At which strain along [100] under uniaxial stress does the band gap of Si2N2O (Cmc2_1) reach 7.43 eV, within 0.02 eV? Calculations with PBE0@PBE in GPAW are used to find out. Prior to the calculations, each structure was relaxed using LDA. The accessible settings are limited to -2, -1, 0, +1 and +2 %.

Starting at 0 %, the calculation returns 7.36 eV. A second point is needed, as the first is too low and says nothing about the trend. At +2 % the value is 7.16 eV. A linear estimate from the last two results puts the target near -0.7 %. The closest setting available, -1 %, gives 7.44 eV. The search ends here, after three runs. The result is within the tolerance.